## A chosen minimum optical phonon frequency sought among crystals that contain nitrogen

Which of 12 crystals that contain nitrogen has a minimum optical phonon frequency of 33.8 cm⁻¹ within 6.0 cm⁻¹? Minimum optical phonon frequency is calculated one candidate at a time with PET-OMAD-S in UPET.

From previous calculations, the candidates have the following bulk moduli:

| candidate | bulk modulus (GPa) |
|---|---|
| Zr2Ti2CN3 (R3m) | 238.31 |
| ZrTiVN3 (I4mm) | 253.52 |
| YSc2Al2N5 (R3m) | 202.41 |
| ZrHfN2 (P4/mmm) | 255.03 |
| TiSi5N8 (F-43m) | 272.67 |
| Hf2TiN3 (P-3m1) | 246.85 |
| Hf2MoN3 (P-3m1) | 272.06 |
| ZrSnN2 (Ima2) | 75.69 |
| Ga7BN8 (Pm) | 195.48 |
| Sc3NbN4 (Pm-3m) | 229.59 |
| YAlGaN3 (P3m1) | 200.28 |
| Ga2InSbN2 (P3m1) | 83.24 |

Previous results for crystals that contain nitrogen mostly pair a higher bulk modulus with a higher minimum optical phonon frequency, and candidates are chosen accordingly.

Zr2Ti2CN3 first. Its minimum optical phonon frequency comes out as 124.9 cm⁻¹. Above the target, so a lower bulk modulus is tried next. Ga7BN8, at 195.48 GPa, gives 138.5 cm⁻¹. Contrary to the rule of thumb, Ga7BN8 moved the result away from the target. Something besides bulk modulus matters here. The search goes on. To bring the value down, the search moves to a lower bulk modulus and takes Ga2InSbN2 (83.24 GPa), which gives 35.7 cm⁻¹. Match found after three runs: this crystal meets 33.8 cm⁻¹ within tolerance.